### Screening crystals of four elements for a chosen minimum optical phonon frequency

The task is to find which of 12 crystals of four elements reaches a minimum optical phonon frequency of 22.4 cm⁻¹ ±2.0 cm⁻¹. Candidates are run one by one with LDA in CP2K 2026.2. Candidates and their known mean atomic mass:

| candidate | structure | mean atomic mass (u) |
|---|---|---|
| SnBi2Te2Se2 | R3m | 135.69 |
| Al4SbAs2P | P3m1 | 51.31 |
| Al2TlPC | P4mm | 60.27 |
| AlGa2InSb4 | Pm | 96.04 |
| Zn3Cd2Se2S3 | R3m | 67.51 |
| BiSbTeSe2 | P2/m | 123.26 |
| GaIn2SbP2 | P3m1 | 80.51 |
| B4SbAsP2 | Pmm2 | 37.73 |
| Ga2CuPSe2 | I-4m2 | 65.32 |
| In4Te2SeS | P3m1 | 103.19 |
| SnSb2Te2Se2 | R3m | 110.77 |
| ZnGaCuSe3 | Cm | 72.59 |

For crystals of four elements, previous calculations show mean atomic mass and minimum optical phonon frequency mostly moving in opposite directions: a higher mean atomic mass, a lower minimum optical phonon frequency. The choice follows from that.

First candidate GaIn2SbP2, result 43.3 cm⁻¹. Above the target. A higher mean atomic mass is tried with In4Te2SeS (103.19 u), which gives 19.1 cm⁻¹. Joining the last two results by a straight line, the target falls at a mean atomic mass of about 100.10 u. Next is AlGa2InSb4, at 96.04 u: 42.0 cm⁻¹. Result: nothing found. To reach 22.4 cm⁻¹, the crystal would need a mean atomic mass in the range 96.04 u to 103.19 u, judging by the runs so far and the search rule. None of the candidates not yet tried lies there. The closest was In4Te2SeS, with 19.1 cm⁻¹.